## Adjusting the pressure to reach a target lattice parameter c in In2Cu3Bi (Amm2)

The task is to find the pressure at which In2Cu3Bi (Amm2) has a lattice parameter c of 12.89 Å, within 0.03 Å. For this, calculations are made with r2SCAN in VASP. The choice of settings is limited, since a run can be set up only at 0, 2.5, 5 and 10 GPa.

The search is started at 0 GPa, where 13.13 Å is obtained. So far the result is too high. It is known that pressure usually shortens the lattice parameters. Accordingly, 2.5 GPa is tried next, and 12.90 Å is obtained. With 12.90 Å at 2.5 GPa, the target of 12.89 Å is met, after two runs in total.